## A crystal with the wanted shear modulus among crystals of three elements

Here is how I searched 15 crystals of three elements for a shear modulus of 71.41 GPa, within 4.00 GPa. The runs used SevenNet-0 in SevenNet 0.13.0, one candidate at a time. Earlier calculations give the volume per atom for each candidate:

| candidate | volume per atom (Å³) |
|---|---|
| MgCo2O3 (Imm2) | 12.25 |
| HfTiN2 (P4/mmm) | 10.74 |
| CuAsTe2 (R-3m) | 23.44 |
| In3Ag5O4 (C2/m) | 19.58 |
| CaCuSe2 (P4/mmm) | 23.20 |
| Mg2Cu3O5 (I-4m2) | 11.84 |
| CsTlBr3 (cubic perovskite) | 40.58 |
| AlIn4As5 (I-4) | 28.31 |
| ZrTaSi4 (Pmma) | 15.94 |
| Zr6C5N (P-3m1) | 13.03 |
| Nb5VPt2 (P-4m2) | 17.14 |
| Zr3GeO8 (R-3m) | 10.93 |
| VW2Si6 (Fmmm) | 13.42 |
| Zr3Nb3Hg2 (R32) | 20.41 |
| ZnCo3Si5 (P3m1) | 13.11 |

For crystals of three elements, earlier results show a clear trend. A larger volume per atom usually means a lower shear modulus. So I picked candidates with that in mind.

CsTlBr3 came first, with a result of 7.11 GPa.

The value was too low, so the next candidate needed a smaller volume per atom. AlIn4As5 has 28.31 Å³. Its result was 19.57 GPa.

The result was below the target. So I went to a smaller volume per atom and chose In3Ag5O4 (19.58 Å³). That gave 8.67 GPa.

The rule of thumb failed for In3Ag5O4. Its result moved away from the target, so volume per atom doesn't decide everything. The search went on. As the result falls short of the target, HfTiN2, with a smaller volume per atom of 10.74 Å³, is calculated next and gives 115.06 GPa.

Drawing a straight line through the last two points gives a volume per atom of roughly 14.37 Å³. VW2Si6, at 13.42 Å³, is the nearest one left. It gave 72.48 GPa.

This one fits, so I stopped here.